Finding a target mean nearest-neighbour distance among crystals of space group Cm

Calculations in UPET 0.3.1 with PET-MAD-S 1.6+D3(BJ) give the mean nearest-neighbour distance of one candidate at a time. The search covers 11 crystals of space group Cm. The target is 2.78 Å, within 0.02 Å.

The table lists the known mean atomic mass of each candidate:

| candidate | mean atomic mass (u) |
|---|---|
| GeSn2Se4S2 | 77 |
| MoTeS | 85 |
| AlGaIn2As4 | 78 |
| AlGaIn2N4 | 48 |
| ZrHf3Se7S | 101 |
| AlGaIn2P4 | 56 |
| AlGa2Sb3 | 89 |
| W2MoS6 | 73 |
| AlGaIn2Sb4 | 102 |
| AlIn7Te8 | 116 |
| Sc2GaIn3N6 | 49 |

The choice is guided by earlier results. In crystals of space group Cm, a higher mean atomic mass mostly comes with a larger mean nearest-neighbour distance. First up: AlGaIn2As4, with a mean nearest-neighbour distance of 2.49 Å. The value is below the target. Next is AlGaIn2Sb4, with a higher mean atomic mass of 102 u. It gives 2.69 Å. Linear estimate: mean atomic mass near 113 u. Of the remaining crystals, AlIn7Te8 is closest (116 u). The calculation gives 2.77 Å. That is close enough to 2.78 Å. The search ends after three runs.